**Searching among crystals of two elements for a given electronic permittivity**

The task: find which of 11 crystals of two elements reaches an electronic permittivity of 3.7, within 0.3, calculating one candidate at a time with LDA in Quantum ESPRESSO 7.5.

The band gap of the candidates, taken from earlier calculations, is listed below.

\begin{tabular}{lrr}
\hline
candidate & structure & band gap (eV) \\
\hline
LiBr & CsCl type & 3.07 \\
K2Se & antifluorite & 2.09 \\
HfO2 & rutile & 3.90 \\
GeO2 & P4\_2/mnm & 1.88 \\
BeSe & NiAs type & 0.49 \\
AlSb & zinc blende & 1.12 \\
MgSe & zinc blende & 2.54 \\
SnO2 & P3\_221 & 1.49 \\
BP & zinc blende & 1.15 \\
AlP & zinc blende & 1.42 \\
BaSe & rock salt & 1.70 \\
\hline
\end{tabular}

In earlier results for crystals of two elements, band gap and electronic permittivity mostly move in opposite directions, a larger band gap coming with lower values of electronic permittivity. The next candidate is chosen accordingly. The first candidate is BaSe, with an electronic permittivity of 5.7. This is above the target. A candidate with a larger band gap should help, and K2Se has one, at 2.09 eV. Its result is 3.4. Being close enough to 3.7, this crystal ends the search.